Calculations with PBE in VASP 6.6.1 were made to find at which biaxial strain in the (001) plane the minimum direct gap of ZnTe (zinc blende) would come to 1.027 eV, with a tolerance of 0.005 eV. Calculations could be performed at -1, -0.5, 0, +0.5 and +1 %, and at these settings alone.

At 0 %, the first calculation yielded 1.073 eV. As the result lay above the target and the direction was not yet known, a second run was made at −0.5 %. This gave 1.080 eV. The value had moved away from the target, so the next run went the other way, to +0.5 %, and gave 1.026 eV. Since the value was within the tolerance, the search concluded, having required three runs in all.